## Selecting one of the sheets that contain antimony by its interlayer binding energy

We have 11 sheets that contain antimony. We want one whose interlayer binding energy is 0.44 J/m², give or take 0.01 J/m². The interlayer binding energy comes from PBE+D3(BJ) calculations in VASP, one crystal after another.

We already know the layer spacing of every candidate from earlier calculations. Here they are.

```
candidate                           form  layer spacing (Å)
Sb2Se3     parallel, Se over a deeper Se             9.4063
BiSbTe3          turned 180°, Te over Bi            10.2922
GaSbTeSe2           parallel, Se over Se             9.4572
InSbTeSe2           parallel, Te over In             9.6758
ScSbTe3          turned 180°, Te over Te            10.8698
BiSbTe2Se           parallel, Te over Sb            10.1908
InSbTe3          turned 180°, Te over Sb            10.0100
SbAsTeSe2           parallel, Se over Se            10.4327
ScSbTeSe2        turned 180°, Te over Se            10.3897
BiSbTeSe2        turned 180°, Se over Te             9.8213
BiSbTe2S         turned 180°, Te over Sb             9.8900
```

Earlier results for sheets that contain antimony give a useful rule. A larger layer spacing mostly comes with a lower interlayer binding energy. So the layer spacing guides the choice.

For BiSbTe3, the first candidate, the interlayer binding energy is 0.42 J/m². Below the target. Next candidate: BiSbTe2Se, with a smaller layer spacing of 10.1908 Å. Result: 0.38 J/m². BiSbTe2Se breaks the rule of thumb. Its result moved away from the target. Clearly layer spacing is not the only factor. We go on. Since the result is too low, we choose a crystal with a smaller layer spacing. This is BiSbTeSe2, at 9.8213 Å. Its result is 0.39 J/m². The result is below the target. Next: a crystal with a smaller layer spacing, namely GaSbTeSe2 (9.4572 Å). Result: 0.44 J/m². This is the crystal we wanted. It took four runs.